## Search over biaxial strain in the (0001) plane for a chosen volume per atom of BaAlSiH (P3m1)

Goal: a volume per atom of 21.49 Å³ for BaAlSiH (P3m1), within 0.03 Å³, by adjusting the biaxial strain in the (0001) plane. All runs use revPBE in GPAW. Only the following settings can be used for a run: -1, -0.5, 0, +0.5 and +1 %.

The run at 0 % comes first and gives 21.77 Å³. The value so far is too high. Since stretching a crystal usually gives it more volume, I moved to −1 %, which gave 21.48 Å³. With that, the target is met and no further runs are needed.